# Search among crystals that contain aluminium for a target minimum direct gap

Which of 10 crystals that contain aluminium has a minimum direct gap of 4.707 eV, within 0.200 eV? The minimum direct gap is calculated with mTASK in VASP 6.6.1, one candidate at a time. Before these calculations, all structures had been relaxed with r2SCAN. Known values of mean atomic mass for all candidates:

| candidate | structure | mean atomic mass (u) |
|---|---|---|
| MgAl2O4 | spinel | 20.3 |
| Al3SbAsP | P3m1 | 51.4 |
| Al2In3Sb5 | R3m | 100.7 |
| AlInO3 | R32 | 38.0 |
| Mg2AlCuS4 | I-42m | 33.4 |
| Mg2TaAlO6 | Fm-3m | 35.3 |
| Al2BAsP2 | I-4m2 | 33.6 |
| Al3InSb4 | Pmm2 | 85.4 |
| AlN | R3m | 20.5 |
| YAl2CNO | R-3m | 30.8 |

Within crystals that contain aluminium, earlier data link a higher mean atomic mass with a smaller minimum direct gap in most cases. This guides the choice, and the rule is not applied beyond crystals that contain aluminium.

A first calculation for AlN yields 6.068 eV.

Too high: the search moves to a higher mean atomic mass, choosing Mg2TaAlO6 (35.3 u). The result is 5.034 eV.

A linear estimate through the last two points gives a mean atomic mass of about 40.0 u, so AlInO3, at 38.0 u, is next. It yields 4.726 eV.

The search stops here, since this crystal meets the target. Total: three runs.